# Candidate crystals that contain cadmium for a prescribed Young's modulus

The question is which of 9 crystals that contain cadmium has a Young's modulus of 147.6 GPa, to within 4.0 GPa. Candidates are calculated one after the other with r2SCAN in the unnamed plane-wave code.

The table below lists the mean nearest-neighbour distance for each candidate. These values come from earlier calculations.

| candidate | structure | mean nearest-neighbour distance (Å) |
|---|---|---|
| Zn5CdS6 | P3m1 | 2.347 |
| ZnCd3Te2Se2 | Fmm2 | 2.600 |
| Cd2Ge | antifluorite | 2.828 |
| ZnCdSb4 | F222 | 2.778 |
| ZnCd3Te2Se2 | P3m1 | 2.650 |
| ZnCdO2 | P4/mmm | 2.258 |
| Zn3CdO4 | P-43m | 2.006 |
| BeCd5Se3S3 | P3m1 | 2.475 |
| LaCd2Ge2 | P-3m1 | 2.808 |

For crystals that contain cadmium, the Young's modulus has mostly decreased as the mean nearest-neighbour distance increased in earlier results. The choice of the next candidate follows this pattern. For the first candidate, Cd2Ge, the Young's modulus is 39.9 GPa. The value falls short of the target, so the search moves to a smaller mean nearest-neighbour distance. The next candidate, ZnCdO2 (P4/mmm), has 2.258 Å. It yields 161.5 GPa. A linear estimate based on the two most recent results suggests a mean nearest-neighbour distance of about 2.323 Å. The nearest remaining crystal is Zn5CdS6, whose mean nearest-neighbour distance is 2.347 Å. It gives 80.2 GPa. The search ends without a match. The results so far and the rule that guided the search put the mean nearest-neighbour distance of the wanted crystal between 2.258 Å and 2.347 Å. None of the untried candidates falls in that range. The closest result was that of ZnCdO2 (P4/mmm), at 161.5 GPa.